The volume per atom of Hf2Ti3Mo3N8 (Pm) is to be brought to 10.56 Å³, within 0.01 Å³, by choosing the strain along [001] under uniaxial stress. PBE calculations in VASP are used. The possible settings are 0, +0.5, +1 and +1.5 %. Values between them were not calculated.

The search starts at 0 %. This gives 10.49 Å³.

So far the value was too low. The search moved to +1 % because stretching a crystal usually gives it more volume. This run gave 10.56 Å³. The search ends at +1 %. The value there is 10.56 Å³, which meets the target.